**A target effective electron mass among crystals that contain lutetium**

Calculations with PBE in VASP 6.6.1 are used to find which of 12 crystals that contain lutetium has an effective electron mass of 1.19 mₑ. Candidates are taken one by one, and a deviation of up to 0.07 mₑ is accepted.

Earlier calculations give the band gap for each candidate, as listed below.

```
candidate   structure  band gap (eV)
Lu2ScInN4         R3m           0.94
La5LuO9          P3m1           3.70
Lu4HfSe4O4       C2/m           0.92
SrLuGaO4         I4mm           3.49
La3LuO6            Cm           3.91
LuAl6GaO12         R3           4.60
LuScAl2O6      P2_1/c           3.07
LuScO3          P-3m1           3.62
LaLu2BiO6       P-3m1           1.30
La2LuAl3O9       Cmmm           3.33
LaLuY2N3F3         Pm           1.62
LuMgAlC2        P-4m2           0.39
```

Among crystals that contain lutetium, a larger band gap mostly goes with a larger effective electron mass, according to earlier results. The search uses this as a guide. The first candidate is La5LuO9. Its effective electron mass comes out as 2.06 mₑ. Since the value is too high, LaLuY2N3F3 is chosen next for its smaller band gap, 1.62 eV. It gives 0.85 mₑ. Since the value is too low, LuScAl2O6 is chosen next for its larger band gap, 3.07 eV. It gives 0.43 mₑ. The rule of thumb fails for LuScAl2O6, whose result moved away from the target. The band gap is only part of the picture. The search goes on. Since the value is too low, LuScO3 is chosen next for its larger band gap, 3.62 eV. It gives 1.20 mₑ. That settles it: this is the crystal that was looked for.